Computational screening of aluminium-doped crystals by maximum gap near the Fermi level

Among 12 aluminium-doped crystals, we search for one with a maximum gap near the Fermi level of 3.86 eV within 0.10 eV. Candidates are computed one by one using LDA in GPAW. The table below lists the distance to the site's neighbours of each candidate, known from earlier calculations.

```
candidate	crystal structure	defect	mean distance to neighbours (Å)
MgZnGe2O6	R3	Al-doped, cell of 40 atoms	1.9022
BN	–	Al-doped, sheet, cell of 32 atoms	1.7200
Li4Zn4AsP3	P-43m	Al-doped, cell of 24 atoms	2.7074
Si3Ge	P3m1	Al-doped, cell of 36 atoms	2.4187
Si4Ge5Sn	Cm	Al-doped, cell of 30 atoms	2.4372
Si3Ge3N8	R3	Al-doped, cell of 28 atoms	1.8370
Si9Ge	R3m	Al-doped, cell of 40 atoms	2.4107
NiSi3P4	I-42m	Al-doped, cell of 32 atoms	2.3296
SrLi2GeS4	I-42m	Al-doped, +0.8% biaxial strain in the (001) plane, cell of 32 atoms	2.2325
Si3SnO8	C2/m	Al-doped, cell of 36 atoms	1.8905
Si2Ge	P3m1	Al-doped, cell of 24 atoms	2.4164
SiGe	wurtzite	Al-doped, cell of 36 atoms	2.4293
```

Within aluminium-doped crystals, previous results link a larger distance to the site's neighbours mostly to a smaller maximum gap near the Fermi level. The next candidate is chosen with this in mind.

For Al-doped MgZnGe2O6, the first candidate, the calculated maximum gap near the Fermi level is 3.25 eV.

Next is Al-doped Si3Ge3N8, whose distance to the site's neighbours of 1.8370 Å is smaller. Its result is 3.24 eV.

The result for Al-doped Si3Ge3N8 moved away from the target, against the rule of thumb, so distance to the site's neighbours is not the only factor. The search continues. A smaller distance to the site's neighbours is needed, and Al-doped BN (1.7200 Å) is calculated next, returning 3.83 eV.

The result matches the target of 3.86 eV, so this crystal is the one sought.